## Searching crystals that contain carbon for a target density

Using PBE+D3 in Quantum ESPRESSO, the density was computed candidate by candidate to find, among 10 crystals that contain carbon, one at 4.11 g/cm³ within 0.09 g/cm³. The mean atomic mass, already known for every candidate, is listed in the following table.

<table>
<tr><th>candidate</th><th>mean atomic mass (u)</th></tr>
<tr><td>CaCdC2O6 (R-3)</td><td>27.3</td></tr>
<tr><td>SiC (zinc blende)</td><td>20.0</td></tr>
<tr><td>Si5C3 (P-43m)</td><td>22.1</td></tr>
<tr><td>CaCO3 (R-3c)</td><td>20.0</td></tr>
<tr><td>CdCO3 (R-3c)</td><td>34.5</td></tr>
<tr><td>SiSnC2 (P-4m2)</td><td>42.7</td></tr>
<tr><td>Ca2SiCO6 (R32)</td><td>21.6</td></tr>
<tr><td>NaZnCO3F (P-6m2)</td><td>23.9</td></tr>
<tr><td>SiC (wurtzite)</td><td>20.0</td></tr>
<tr><td>RbZnCO3F (P-6m2)</td><td>32.8</td></tr>
</table>

The selection relied on a trend observed earlier for crystals that contain carbon: where the mean atomic mass was higher, the density was mostly higher as well.

The search started with NaZnCO3F and obtained 3.42 g/cm³. The value lay below the target, and the search moved to a higher mean atomic mass. The candidate CaCdC2O6, with a mean atomic mass of 27.3 u, gave 3.72 g/cm³. A linear estimate from the last two results indicated a mean atomic mass of about 31.7 u. The nearest remaining candidate, RbZnCO3F (32.8 u), yielded 3.95 g/cm³. From a straight line through the two latest results, the target was expected near a mean atomic mass of 36.6 u. We therefore calculated CdCO3, with 34.5 u, and obtained 4.84 g/cm³. The interval from 32.8 u to 34.5 u in mean atomic mass was indicated by the results and the search rule as the location of the wanted crystal. No untried candidate lay within it, so the search was closed. The closest computed value was that of RbZnCO3F, 3.95 g/cm³.